Using PET-OMat-S in UPET 0.3.1, I calculate the elastic constant C12 of 9 crystals of space group R3m that contain nitrogen one at a time until one gives 151.55 GPa within 4.00 GPa. Earlier calculations provide the formation energy for each candidate, as follows.

| candidate | formation energy (eV/atom) |
|---|---|
| TiMoCN | −0.76 |
| TiCrCN | −0.75 |
| TiWCN | −0.70 |
| AlInSbN | −0.02 |
| Y2Sc4GaN7 | −1.59 |
| Ga2In2AsN3 | −0.04 |
| Ga3In2N5 | −0.22 |
| HfTi3C3N | −1.14 |
| Hf3V2CN4 | −1.32 |

Earlier results for crystals of space group R3m that contain nitrogen show that those with a higher formation energy mostly have a lower elastic constant C12. I used this to choose among the candidates. Starting with AlInSbN, I obtain an elastic constant C12 of 52.53 GPa. Too low, so next comes HfTi3C3N with a lower formation energy of −1.14 eV/atom, giving 137.96 GPa. From a straight line through the last two points, the target should lie at a formation energy of about −1.32 eV/atom. Among the remaining crystals, Hf3V2CN4 at −1.32 eV/atom is closest. It gives 149.26 GPa. So this crystal is the one I was looking for, found after three runs.